Target for AlCuO2 (R-3m): a lattice thermal conductivity at 300 K of 95.4 W/(m K), within 2.0 W/(m K). I change the pressure and calculate each setting with PBEsol in VASP. For this, I am restricted to runs at 0, 4, 8, 12 and 16 GPa.

At 4 GPa the result is 69.7 W/(m K).

The value is below the target. To find out which way to move, I ran 8 GPa, which gives 79.0 W/(m K).

The last two runs, joined by a straight line, point to about 15.1 GPa. The closest I can take is 16 GPa, which gives 94.4 W/(m K).

This is within tolerance, so the search ends after three runs.

I list every run so far below, in the order in which it was made.

| pressure (GPa) | lattice thermal conductivity at 300 K (W/(m K)) |
|---|---|
| 4 | 69.7 |
| 8 | 79.0 |
| 16 | 94.4 |